The aim is to find the biaxial strain in the (001) plane that brings the maximum atomic spin moment of Al2CoAg (P4/mmm) to 0.51 μB, within 0.01 μB. We answer this with PBE in GPAW. The crystal structures come from a prior relaxation with PBEsol. The available settings are limited to -3.6, -2.4, -1.2 and 0 %.

We start at −3.6 % and obtain 0.37 μB. Since the first run starts from the edge of the range and gives too low a value, the search can only move one way. The run with −1.2 % follows and gives 0.51 μB. This value is within the tolerance, which ends the search.